Which of these 10 crystals that contain carbon reaches an effective electron mass of 0.307 mₑ, within 0.010 mₑ? We find out by running PBEsol in GPAW on one candidate after another. The table lists the band gap of each candidate, as known from earlier calculations.

```
candidate             band gap (eV)
LiGaC (half-Heusler)            0.9
NaAsCO (R3m)                    2.8
Cs4PdPtC4 (P-3m1)               1.4
Mg2C3 (Pnnm)                    1.6
Si7SnC8 (Pm)                    1.4
Sn2CO6 (C2)                     1.2
Rb4PdPtC4 (P-3m1)               1.3
GeCO4 (Cc)                      4.1
NaCNO (R3m)                     4.4
ZrSiC2 (R3m)                    0.9
```

We can use a trend from earlier results. For crystals that contain carbon, the effective electron mass is mostly larger where the band gap is larger. The first candidate, LiGaC, comes out at 0.289 mₑ. That is too low, so next we take a crystal with a larger band gap: Sn2CO6, whose band gap is 1.2 eV. It gives 0.304 mₑ. So this is the crystal we wanted, and the search ends here.